## Choosing the biaxial strain in the (0001) plane for a wanted maximum zone-centre phonon frequency without LO shift of GaSe (P6_3/mmc)

Target: a maximum zone-centre phonon frequency without LO shift of 300.6 cm⁻¹ for GaSe (P6_3/mmc), within 0.4 cm⁻¹. The biaxial strain in the (0001) plane is varied in PET-MAD-S 1.6+D3(BJ) runs with UPET 0.3.1. Calculations can be done at 0, +0.8, +1.6 and +2.4 % and at no other settings.

The search starts at 0 %, which gives 303.8 cm⁻¹. Because the first run already sits at the end of the available range and its result is too high, the search continues on the one remaining side with +1.6 %, which yields 297.5 cm⁻¹. A straight line through the last two runs reaches the target at about +0.81 %. The nearest available setting, +0.8 %, gives 300.5 cm⁻¹. The result is within tolerance, which ends the search after three runs.